# How to pick, from crystals of space group Cm that contain arsenic, a crystal with a given Debye temperature

The task is to pick out, from 12 crystals of space group Cm that contain arsenic, one that has a Debye temperature of 270.9 K within 4.0 K. We calculate the Debye temperature for a single candidate at a time with MACE-MPA-0, run in MACE. We can draw on earlier calculations here, since they give the mean nearest-neighbour distance of every candidate. The table that follows summarizes them.

| candidate | mean nearest-neighbour distance (Å) |
|---|---|
| Al2GaAs3 | 2.476 |
| AlGa4Sb2As3 | 2.527 |
| AlGaInAsP2 | 2.434 |
| Al3In2SbAs4 | 2.530 |
| GaIn5As3N3 | 2.260 |
| Ga3InAs4 | 2.510 |
| Al2GaSb2As | 2.553 |
| AlIn6As7 | 2.619 |
| Al3In2As3P2 | 2.443 |
| Al3In2As4P | 2.471 |
| GaIn5AsN5 | 2.146 |
| In3SbAs2 | 2.710 |

Earlier results for crystals of space group Cm that contain arsenic show that those with a larger mean nearest-neighbour distance mostly have a lower Debye temperature, and we can use this to guide our choice.

To get started, we calculate AlGaInAsP2 and obtain 334.5 K.

Since the result is too high, the next candidate should have a larger mean nearest-neighbour distance. AlIn6As7, at 2.619 Å, gives 225.7 K.

A linear estimate from the last two results gives a mean nearest-neighbour distance of about 2.542 Å. The closest remaining candidate is Al2GaSb2As, at 2.553 Å. The result is 271.8 K.

This crystal therefore meets the target of 270.9 K within the tolerance, and the search stops after three runs.